### Selecting from films with (11-20) faces by surface energy

The task is to find a crystal with a surface energy of 1.83 J/m², within 0.10 J/m², among 12 films with (11-20) faces. The surface energy of each candidate is computed separately with PET-OMAD-S in UPET.

The mean nearest-neighbour distance of each candidate is known from earlier calculations and is listed below.

```
candidate           crystal structure    film  mean nearest-neighbour distance (Å)
AlInSbN(11-20)                    R3m   7.7 Å                                2.112
Nb3VC2(11-20)                    P3m1   7.7 Å                                2.063
Ga2AsP(11-20)                    P3m1   7.8 Å                                2.361
HfMoN2(11-20)                   P-6m2   5.9 Å                                2.071
TaWC(11-20)                      P3m1   6.1 Å                                2.088
LaHg2(11-20)                   P6/mmm  12.5 Å                                3.054
GaIn4SbAs4(11-20)                 R3m   6.5 Å                                2.594
Si3GeSnC3(11-20)                 P3m1   8.5 Å                                1.951
AlGa2In2As5(11-20)                R3m   8.4 Å                                2.495
WN(11-20)                     WC type   8.5 Å                                2.113
NbMoN2(11-20)                   P-6m2   8.9 Å                                2.083
SrCuSb(11-20)                P6_3/mmc   6.7 Å                                2.742
```

Among films with (11-20) faces, a larger mean nearest-neighbour distance mostly goes with a lower surface energy, according to earlier results. The search uses this rule. We begin with GaIn4SbAs4(11-20) and obtain 0.54 J/m². This is too low, so a crystal with a smaller mean nearest-neighbour distance is tried next: WN(11-20), whose mean nearest-neighbour distance is 2.113 Å. It gives 1.88 J/m². The search therefore ends with this crystal.